The aim is to find the biaxial strain in the (110) plane at which CdGeP2 (I-42d) has a reflectance at 589 nm of 41.8 % to within 0.1 %, using r2SCAN in VASP. Calculations can only be run at the following settings: 0, +0.8, +1.6 and +2.4 %.

The first run, at 0 %, gives 40.2 %.

The opening run used the end setting and fell short. Only one side of the range is left to try, so the next run uses +1.6 %, giving 41.8 %.

Close enough to 41.8 %, so the search is complete.